### Crystals that contain tellurium: a search by formation energy

We look for a crystal with a formation energy of -0.6946 eV/atom, allowing 0.0400 eV/atom. There are 13 candidates, all crystals that contain tellurium. The calculations use PBE in the unnamed plane-wave code, one candidate at a time.

The candidates and their known mean atomic mass are listed here.

```
candidate            mean atomic mass (u)
LaScTe (P4/nmm)                       104
Cd3Te2Se (Cm)                         112
CsMnAs2Te7 (C2)                       112
Ti2Ge2TeO (P4mm)                       64
Na2LiTlTe3 (P4/mmm)                    91
Mg2Hg2TeSe3 (P3m1)                    102
Mg5TeSe3S (Imm2)                       52
CsTe2O6 (Fd-3m)                        54
VTeO (Cmmm)                            65
MgHgTeSe (P3m1)                       108
Zn8TeSe3S4 (Pm)                        63
Zn4Cd2TeSe2S3 (Cm)                     72
Ge3TeS2 (P-3m1)                        68
```

Among crystals that contain tellurium, earlier results link mean atomic mass and formation energy. A higher mean atomic mass mostly means a higher formation energy. We pick candidates on that basis. The first candidate is Ge3TeS2. Its formation energy comes out as -0.1387 eV/atom. That is too high. So a crystal with a lower mean atomic mass is next: Mg5TeSe3S, with 52 u. It gives -1.1964 eV/atom. A linear estimate from the last two results gives a mean atomic mass of about 60 u. The closest remaining candidate is Zn8TeSe3S4 (63 u). Its result is -0.7046 eV/atom. This crystal matches the target. The search ends.